Question: at which strain along [11-20] under uniaxial stress does the volume per atom of Sr2HN (R-3m) reach 19.362 Å³, within 0.020 Å³? Calculations with PBE+D4 in VASP 6.6.1 are used to answer it. Only the following settings can be checked: -1.2, 0, +1.2 and +2.4 %.

At 0 %, the starting point, the result is 19.488 Å³.

Current result: too high. It is known that stretching a crystal usually gives it more volume. That points to −1.2 %, which gives 19.354 Å³.

This lies within tolerance of the target of 19.362 Å³, and the search ends after two runs.

Between the runs, interpolation puts exactly 19.362 Å³ at about −1.13 %.